### Matching a wanted mean nearest-neighbour distance within crystals that contain bismuth

Which of 9 crystals that contain bismuth has a mean nearest-neighbour distance of 2.86 Å, within 0.03 Å? The mean nearest-neighbour distance is calculated with r2SCAN in VASP, one candidate at a time.

We already know the mean atomic mass of every candidate. The values are listed here.

```
candidate,structure,mean atomic mass (u)
Ge2BiSb3S8,C222,69.7
Al2GaBi2P,Imm2,95.4
Bi4Se4IBr3,Pm,126.5
Li2AuBi,F-43m,105.0
KZr2BiO6,P4/mmm,52.7
Li2BiSbO6,P4/m,44.1
RbK2BiBr6,Fm-3m,85.2
AuPdSn4Bi4,C2,161.4
TaBi2SbO8,Cmmm,70.7
```

Earlier work on crystals that contain bismuth shows a trend. A higher mean atomic mass mostly comes with a larger mean nearest-neighbour distance. The next candidate is chosen with this in mind.

1. For Al2GaBi2P, the first candidate, the mean nearest-neighbour distance is 2.50 Å.
2. This lies below the target. We therefore try Bi4Se4IBr3, whose mean atomic mass is higher, at 126.5 u. Its result is 2.85 Å.

This crystal meets the target of 2.86 Å. No more candidates need testing.